Our target is a band gap of 0.807 eV for AlGa2In2P5 (R3m), within 0.006 eV. We vary the pressure and calculate each setting with PBE in Quantum ESPRESSO. We restrict the search to 0, 0.5, 1 and 1.5 GPa, since the setup allows runs at these settings only.

The first result is 0.824 eV, at 1 GPa. This is too high, and one run does not show which way to go, so we make a second run at 0.5 GPa. It gives 0.792 eV. No setting meets the tolerance. The neighbouring settings 0.5 GPa and 1 GPa bracket 0.807 eV, and 0.5 GPa comes closest with 0.792 eV. Interpolating linearly between them puts the target at about 0.73 GPa.